We want the film height of InSe (single layer) to equal 4.82 Å, within 0.03 Å. The setting we vary is the share of In replaced by Ga. Each run is a SevenNet-l3i5 calculation in SevenNet 0.13.0. Keep in mind that only a few settings are available. They are 0, 16.7, 50, 83.3 and 100 %.

We begin at 83.3 %. The first run gives 4.90 Å. The target is lower than this. With only one run, the direction is unknown. So we also calculate at 100 %, which yields 4.83 Å. This value lies within the tolerance. The search ends after two runs.